## Tuning the lattice parameter c of SiC (P6_3mc) by pressure

The aim was to find the pressure at which the lattice parameter c of SiC (P6_3mc) reached 9.97 Å, within 0.01 Å. This was done with Vashishta calculations in LAMMPS. Runs were possible at 0, 2, 4 and 6 GPa and at no intermediate or further settings.

A first run was made at 2 GPa and gave 10.03 Å. Because pressure usually shortens the lattice parameters, and the value obtained so far was too high, the appropriate next setting was 4 GPa. It gave 10.00 Å. A linear estimate from the last two runs put the target at about 6.0 GPa, so the next run was made at the nearest available setting, 6 GPa. It gave 9.97 Å. This met the target within the tolerance, which concluded the search.